The question is which pressure brings the density of GeSn3O4 (Cm) to 6.81 g/cm³, within 0.04 g/cm³. It is answered by rev-vdW-DF2 calculations carried out with VASP. Runs are available at 0, 1.5, 3 and 6 GPa and at no intermediate or further settings.

The first calculation is done at 0 GPa and gives 5.96 g/cm³. So far the result is too low. From physics, pressure raises the density. Accordingly, 3 GPa was run next, and it gave 6.48 g/cm³. From the last two runs, a linear estimate gives roughly 4.9 GPa. The next run is therefore at 6 GPa, the nearest possible setting, and gives 6.83 g/cm³. The result is within the tolerance, which ends the search. In total, three runs were needed.